The question addressed here is at which biaxial strain in the (001) plane the minimum direct gap of GaAlP2 (P-4m2) reaches 2.291 eV, within 0.010 eV, and it is answered by G0W0@PBE calculations in VASP. Before these calculations were carried out, the crystal structures had been relaxed with a different method, PBEsol. Calculations are available only at -2, -1, 0, +1 and +2 %, so the answer can be given only in terms of these settings.

At 0 %, the initial run produces 2.260 eV. This value is below the target, and to find out which way to proceed a second run is made at -1 %, which gives 2.289 eV. This falls within the tolerance around the target of 2.291 eV, so the search closes after two runs.